Which of 15 crystals that contain tantalum reaches a minimum direct gap of 1.511 eV, within 0.100 eV? To answer this, the minimum direct gap is calculated with PBE in VASP, one candidate after another.

The formation energy of each candidate, known from earlier calculations, is listed in the following table.

```
candidate  structure  formation energy (eV/atom)
TaNbH2O6        C2/c                       -2.21
TaNbSe5           Cm                       -0.47
LuTaPb2O6         R3                       -2.30
Sr2ScTaO6       Amm2                       -3.15
LuTaO4          R-3m                       -3.08
Ba2LaTaO6        R-3                       -3.10
Ba2TaSbS6        R-3                       -1.21
MgTaNbO6      P4_2nm                       -2.81
TaGaSn2O6     P4/mmm                       -1.83
TaSn2BiO6        R-3                       -1.71
Ba2TaSbO6        R-3                       -2.52
LuTaN2F2       P-4m2                       -2.23
ScTaO4        I4_1md                       -3.18
TaInSn2O6     P4/mmm                       -1.68
Li5TaO5         C2/m                       -2.37
```

For crystals that contain tantalum, earlier results indicate that a higher formation energy mostly comes with a smaller minimum direct gap. This relation is used to direct the search. The first candidate is Li5TaO5, and its minimum direct gap is calculated to be 3.850 eV. The result lies above the target, so the next candidate should have a higher formation energy. This is TaNbSe5, whose formation energy is -0.47 eV/atom, and it yields 0.687 eV. A linear estimate based on the last two results suggests a formation energy of about -0.96 eV/atom. Of the remaining crystals, Ba2TaSbS6 (-1.21 eV/atom) lies nearest to this, and its result is 0.691 eV. This falls short of the target, and the search therefore turns to a crystal with a lower formation energy, namely TaGaSn2O6 (-1.83 eV/atom). Its result is 1.573 eV. The calculation for TaGaSn2O6 gives 1.573 eV, close enough to 1.511 eV, and the search therefore stops after four runs.